I wanted the strain along the line at right angles to a shortest lattice vector under uniaxial stress at which GaTe (single layer) has an electron affinity of 3.732 eV, to within 0.010 eV. To find it, I ran r2SCAN in GPAW. I have 0, +1.5, +3 and +6 % to choose from when setting up runs, and nothing in between.

At 0 % the result is 3.701 eV. Since the starting setting was already an extreme one and the result was too low, I could only move in one direction. The next run, with +1.5 %, gives 3.774 eV. Result of the search: no setting fits. 3.732 eV falls between the results for the neighbouring settings 0 % and +1.5 %, outside the tolerance of both. Closest is 0 % (3.701 eV). A straight line through the two results crosses the target at about +0.6 %.